# Worked example: choosing among crystals that contain indium by maximum zone-centre phonon frequency without LO shift

Consider 11 crystals that contain indium. Using SevenNet-0 in SevenNet, we calculate the maximum zone-centre phonon frequency without LO shift candidate by candidate until one reaches 217 cm⁻¹ within 20 cm⁻¹.

Earlier calculations give the bulk modulus of each candidate, as listed in the table below.

```
candidate,bulk modulus (GPa)
YAlIn2N4 (P3m1),118
ZnIn4SnN6 (Cm),120
In2CS (R3m),74
Al3GaIn2N6 (Cm),170
In7Sb2P5 (R3m),44
ZnIn4GeN6 (Cm),126
AlIn3O6 (R3),160
GaInSb2 (P3m1),36
AlInO3 (R3m),179
Ga4InSb2P3 (Cm),52
Mg3In (Cu3Au type),38
```

The search is guided by a trend seen in earlier results for crystals that contain indium. In these, the ones with a higher bulk modulus mostly have a higher maximum zone-centre phonon frequency without LO shift as well.

1. The search opens with Al3GaIn2N6, whose maximum zone-centre phonon frequency without LO shift is 696 cm⁻¹.
2. The value lies above the target, so the next candidate should have a lower bulk modulus. We take GaInSb2, with 36 GPa, and obtain 171 cm⁻¹.
3. That falls short, so we pick a candidate with a higher bulk modulus, namely Ga4InSb2P3 (52 GPa), which yields 331 cm⁻¹.
4. We are above the target and therefore move to a lower bulk modulus. For Mg3In, at 38 GPa, we find 206 cm⁻¹.

We have therefore found the crystal we were looking for, after four runs in total.